Calculations with PBE in VASP 6.6.1 were used to find at which biaxial strain in the (0001) plane the mean nearest-neighbour distance of Sn3TeSe2 (P-3m1) came to 3.0520 Å, within 0.0020 Å. Runs were possible only at -1.5, -0.75, 0, +0.75 and +1.5 %.

The first calculation was done at 0 % and gave 3.0603 Å. At this point the result was too high. It is known that stretching a crystal usually moves its atoms apart, so the search moved to −0.75 %. This gave 3.0529 Å. The target of 3.0520 Å was reached at −0.75 %, with 3.0529 Å, after two runs.